Search for the biaxial strain in the (001) plane that gives SiGeSn2O8 (P2/m) the wanted effective hole mass

Calculations with PBE (VASP 6.6.1) were used to establish which biaxial strain in the (001) plane brings the effective hole mass of SiGeSn2O8 (P2/m) to 1.51 mₑ, with a tolerance of 0.02 mₑ. Only the settings 0, +0.75, +1.5 and +2.25 % were accessible in the calculations.

The first run, at 0 %, gives 1.45 mₑ. At the outermost setting the value already fell short of the target, which leaves settings on one side only. Of these, +0.75 % is run next, with a result of 1.51 mₑ. That is close enough to 1.51 mₑ, and the search concludes after two runs.